The question was which of 12 crystals of space group C2/m had a density of 5.1 g/cm³, within 0.1 g/cm³. The density was calculated for one candidate at a time with SevenNet-l3i5+D3(BJ) in SevenNet.

The following table lists the known mean atomic mass of each candidate.

| candidate | mean atomic mass (u) |
|---|---|
| GeP | 51.8 |
| Mg4ZnO5 | 24.3 |
| Ba2LaTaO6 | 69.1 |
| NaLiAl2O4 | 18.5 |
| TaNbO5 | 50.6 |
| Mg3ZnO4 | 25.3 |
| ScInCu2O4 | 43.9 |
| BiSbTe2S | 123.6 |
| Bi3Se4Br | 127.8 |
| YAlN2 | 36.0 |
| ScAlCu2O4 | 32.9 |
| MgTiO3 | 24.0 |

For crystals of space group C2/m, a higher mean atomic mass had mostly coincided with a higher density in earlier results, so candidates were selected with this in mind.

The search began with ScInCu2O4, which gave 5.5 g/cm³. The value exceeded the target, and ScAlCu2O4, whose mean atomic mass of 32.9 u was lower, was calculated next. It gave 4.8 g/cm³. The last two results, joined by a straight line, pointed to a mean atomic mass of about 37.6 u. The nearest remaining candidate, YAlN2 with 36.0 u, gave 5.1 g/cm³. With this result the crystal being looked for had been found, after three runs.